The task is to find, among 11 crystals of space group P312 that contain tungsten, a crystal whose formation energy is -0.199 eV/atom, to within 0.008 eV/atom. Each candidate is calculated in turn with PBE in VASP 6.6.1.

Each candidate's mean atomic mass is known in advance. The values are as follows.

```
candidate,mean atomic mass (u)
NbAl10W,46
Al7Rh3WMo,65
Al7Ni3WMo,54
TaAl7Rh3W,72
TaAl10W,53
Al7Pt3WMo,88
Al7Ir3WMo,87
Al10WMo,46
TiAl10W,42
NbAl7Rh3W,65
CrAl10W,42
```

Earlier results for crystals of space group P312 that contain tungsten show that those with a higher mean atomic mass mostly have a lower formation energy, and this guides the choice of candidates. The first candidate is Al7Rh3WMo, with a formation energy of -0.373 eV/atom. As the value falls short of the target, a crystal with a lower mean atomic mass is chosen next. This is TiAl10W, at 42 u, and the result is -0.173 eV/atom. Too high. NbAl10W, with a higher mean atomic mass of 46 u, comes next. It yields -0.196 eV/atom. This matches the target within the tolerance, so this crystal is the one we were looking for.